**Search over biaxial strain in the (001) plane for a target density of TiNbN2 (P4/mmm)**

The aim was to find the biaxial strain in the (001) plane that brings the density of TiNbN2 (P4/mmm) to 7.312 g/cm³, within 0.010 g/cm³. I calculated it with PBEsol in VASP. My runs can be set up at -2.4, -1.6, -0.8 and 0 % and nowhere else.

My first run was at 0 %, and the result is 7.040 g/cm³. The current value is too low. From physics, stretching a crystal usually lowers its density. The next setting is therefore -0.8 %, and there the value is 7.127 g/cm³.

The linear estimate from the last two runs is about -2.50 %. I used -2.4 %, the nearest setting available, and it gives 7.308 g/cm³. The result meets the target of 7.312 g/cm³ within the tolerance, so the search ends after three runs.